We want to find the pressure at which the volume per atom of TaNbC2 (R-3m) reaches 10.973 Å³, within 0.009 Å³. We answer this with calculations using AM05 in VASP 6.6.1. Only the following settings are possible for the runs: 0, 1.5, 3 and 6 GPa.

We begin with a run at 6 GPa. It gives 10.829 Å³.

The value so far is too low. We know that pressure lowers the volume per atom. So the next run used 1.5 GPa. It gave 10.969 Å³. This result is within the tolerance. The search took two runs in total.